Question: which of 16 crystals that contain nickel has a phonon-limited resistivity at 300 K of 22 μΩ cm, within 2 μΩ cm? The phonon-limited resistivity at 300 K is calculated for one candidate at a time with PBEsol in the unnamed plane-wave code.

Drude plasma energy of each candidate, from earlier calculations:

| candidate | structure | Drude plasma energy (eV) |
|---|---|---|
| CoNiMo2 | Pmmm | 5.9 |
| In3CoNi2 | Cmmm | 4.5 |
| Ni3AuSn2 | P6/mmm | 4.6 |
| NiCuSn2 | P-3m1 | 7.0 |
| NiRuSi2 | P4mm | 3.2 |
| ZrNi4Sn | F-43m | 2.4 |
| Ta2Al3Ni | R-3m | 3.5 |
| HfNiRuSi2 | I-4m2 | 4.7 |
| InNi3Sn2 | P6/mmm | 4.4 |
| Al5Ni | C2/m | 7.4 |
| Ni2W | Cmcm | 3.3 |
| TaNi3 | I4/mmm | 4.3 |
| In3Ni2Ag | Cmmm | 5.4 |
| LuNi2B2C | I4/mmm | 4.7 |
| Al3CoNi2 | P-3m1 | 5.6 |
| NiRu | P4/nmm | 7.0 |

The choice of candidate relies on earlier results for crystals that contain nickel, in which a higher Drude plasma energy mostly came with a lower phonon-limited resistivity at 300 K.

First run on Ni3AuSn2: 10 μΩ cm. Being below the target, this result points to a crystal with a lower Drude plasma energy. Ta2Al3Ni, whose Drude plasma energy is 3.5 eV, gives 23 μΩ cm. Ta2Al3Ni meets the target with 23 μΩ cm, after two runs.